The aim of this experiment is to find the biaxial strain in the (001) plane at which Ti4H5 (P-42m) has a volume per atom of 8.701 Å³, with a tolerance of 0.020 Å³. The runs use PBEsol in VASP 6.6.1. Within this protocol, a run can be made at each of -3, -1.5, 0, +1.5 and +3 %, and at no setting outside this list.

We begin at 0 %, which yields 8.808 Å³.

The value so far is too high. Since stretching a crystal usually gives it more volume, the next run moves to −1.5 %, which gives 8.699 Å³.

With this the target of 8.701 Å³ is met within the tolerance, and the search is complete.